To find, among 14 crystals that contain bismuth, the one with a band gap of 3.4 eV, within 0.2 eV, I calculated the candidates one by one using HSE06@PBE in GPAW. The geometries come from an earlier relaxation with PBEsol, not from these calculations.

Below is a table of the candidates with their mean atomic mass, known in advance.

```
candidate	structure	mean atomic mass (u)
BiSbTe3	Pnma	142.7
InBiS3	P2_1/m	84.0
NaHf2BiO6	Amm2	68.5
K2NbBiO6	Fm-3m	47.6
YCd2BiBr2O4	Pm	74.7
K4Ag2BiAs	Amm2	82.0
K2NaBiF6	P4/mmm	42.4
Sr2NbBiO6	I4/m	57.3
Li2TlBiCl6	Fm-3m	64.0
TlBiTe2	R-3m	167.1
TaNbBi2O8	Pm	68.3
AlBiO3	P6_3/mmc	56.8
NaLiBi2Se4	P4mm	95.5
GeSnBi2Te5	P1	138.6
```

For crystals that contain bismuth, earlier results show the mean atomic mass and band gap mostly move in opposite directions: where the mean atomic mass is higher, the band gap is mostly smaller. That guided the choice.

The search began with K4Ag2BiAs, at 1.6 eV. Since the result was below the target, I moved to K2NaBiF6, with a lower mean atomic mass of 42.4 u, and got 4.5 eV. On a straight line through the previous two points the target falls at a mean atomic mass of about 57.4 u. Taking the nearest candidate left, Sr2NbBiO6 (57.3 u), gave 3.5 eV. That makes this crystal the one being looked for, and the search stops here.